Among 11 crystals that contain sulfur, one with a minimum direct gap of 0.45 eV is sought. The tolerance is 0.07 eV. Calculations run one by one with SIESTA 5.4.2 and LDA.

The following table shows the formation energy for each candidate. The values come from earlier calculations.

| candidate | structure | formation energy (eV/atom) |
|---|---|---|
| LiAlS2 | I-42d | -1.4362 |
| GeSnTeS | R3m | -0.3374 |
| HfSeS | P3m1 | -1.5986 |
| MgCd2SeS2 | P3m1 | -0.9050 |
| MgCd3Se2S2 | Cm | -0.7989 |
| Mg4Te2SeS | P3m1 | -1.0826 |
| Ga2SeS | R3m | -0.6903 |
| InSbS3 | R3m | -0.5442 |
| Pb2SeS | R-3m | -0.6315 |
| W2Se3S | P3m1 | -0.6655 |
| Zn6TeS5 | P31m | -0.7433 |

Among crystals that contain sulfur, a higher formation energy mostly goes with a smaller minimum direct gap. This rule comes from earlier results. It is used to pick the next candidate.

1. The calculation for W2Se3S comes first. Its minimum direct gap is 1.38 eV.
2. This is above the target. The next candidate should have a higher formation energy. The choice is GeSnTeS (-0.3374 eV/atom), which gives 0.17 eV.
3. The last two results, joined by a straight line, suggest a formation energy of about -0.4133 eV/atom. Among those left, InSbS3 (-0.5442 eV/atom) is closest, and it gives 0.67 eV.

The search ends without a match. The results so far and the rule that guided the search place the wanted formation energy between -0.5442 eV/atom and -0.3374 eV/atom. No untried candidate has a formation energy in that range. The closest result was that of InSbS3, at 0.67 eV.